Here is how I looked for the biaxial strain in the (001) plane that brings the mean nearest-neighbour distance of TiO2 (I4_1/amd) to 1.978 Å, within 0.002 Å. All runs used PET-OMat-S in UPET. Runs are possible at -1, 0, +1 and +2 % and at no setting in between.

The first run, at +1 %, gave 1.964 Å.

With the current value too low, and given that stretching a crystal usually moves its atoms apart, the sensible next step was +2 %. It produced 1.978 Å. With that, the target of 1.978 Å is met within the tolerance, and the search is done.